## Searching among crystals that contain silicon for a target effective hole mass

To find the crystal among 9 crystals that contain silicon whose effective hole mass is 1.559 mₑ, within 0.060 mₑ, the candidates were calculated one by one with SIESTA at the LDA level.

The table below gives the band gap for each candidate, taken from earlier calculations.

```
candidate             band gap (eV)
CdSiAs2 (I-42d)                 0.7
Si10GeSn (Cm)                   0.4
Y2Ni2SiTe (R3m)                 0.4
NaSiGeN3 (Cm)                   3.2
VCoSi (half-Heusler)            0.5
SiSn3S8 (R-3m)                  0.6
HfSiC2 (P3m1)                   0.8
MgSi2O4 (Imma)                  1.2
SiS2O6 (P2_1/c)                 5.1
```

The choice of candidates was guided by earlier results for crystals that contain silicon, which show that those with a larger band gap mostly have a larger effective hole mass as well.

The first calculation was done for Y2Ni2SiTe, and the result is 0.396 mₑ. Since the result is too low, I chose a crystal with a larger band gap next, namely NaSiGeN3 (3.2 eV), and it gives 1.570 mₑ. This value is sufficiently close to the target, so this crystal is the one the search was aiming for.